## Searching among crystals that contain ruthenium for a prescribed net spin moment per atom

Which of 10 crystals that contain ruthenium has a net spin moment per atom of 0.8 μB, within 0.1 μB? We calculate the net spin moment per atom one candidate at a time with WC in SIESTA 5.4.2. The crystal structures were relaxed beforehand with PBE.

For each candidate, the density of states near the Fermi level is known from earlier calculations and is listed below.

```
candidate   structure  DOS within 0.2 eV of the Fermi level (states/eV per atom)
CoAg2Ru       Heusler                                                      1.173
Ca2ZrRuO6        C2/m                                                      0.301
ZrRuPb2O6        C2/m                                                      0.297
Sr2ZrRuO6        C2/m                                                      0.270
AlInCo4Ru2       R-3m                                                      0.709
Al2CoCuRu2       Cmmm                                                      0.833
Fe5Pt2Ru         Cmmm                                                      1.345
Co3Cu5Ru2       P-6m2                                                      0.833
MnRu3            Cmmm                                                      1.771
MnRu3            Pmmm                                                      1.108
```

Prior data on crystals that contain ruthenium link a higher density of states near the Fermi level with a larger net spin moment per atom in most cases. This relation directs the search. The search begins with Co3Cu5Ru2. Its calculated net spin moment per atom is 0.4 μB. To raise the result, the search moves to a higher density of states near the Fermi level with CoAg2Ru (1.173 states/eV per atom), which gives 0.8 μB. The search concludes with this crystal, which matches the target.